The aim is to find the share of B replaced by Al at which the maximum zone-centre vibration frequency of BP (zinc blende) equals 700.15 cm⁻¹ to within 10.00 cm⁻¹. Calculations were performed with PBEsol in VASP 6.6.1. Calculations are available only at 0, 25, 50, 75 and 100 %.

At 50 %, the first calculation yields 665.82 cm⁻¹. This is below the target. A single run does not show which direction to take, so a second run was made at 0 %, giving 810.38 cm⁻¹.

Since the results at 0 % and 50 % bracket the target, 25 % was chosen next. It gives 697.96 cm⁻¹. This meets the target within the tolerance, so the search terminates. An interpolation between the runs gives about 24.5 % as the setting for exactly 700.15 cm⁻¹.